The question is at which share of Si replaced by Sn the bulk modulus of Si (diamond) reaches 69 GPa, within 2 GPa. Calculations with MACE-MPA-0 in MACE answer it. Runs are possible only at the following settings: 0, 12.5, 50, 75 and 100 %.

The search starts at 12.5 %. The result is 81 GPa. The value is too high. A single run cannot show the direction. So a second run is made at 75 %, giving 48 GPa. Drawing a straight line through the last two runs puts the target at about 35 %. The run is made at 50 %, as close as possible. It gives 70 GPa. The tolerance is met. The search concludes with three runs in total.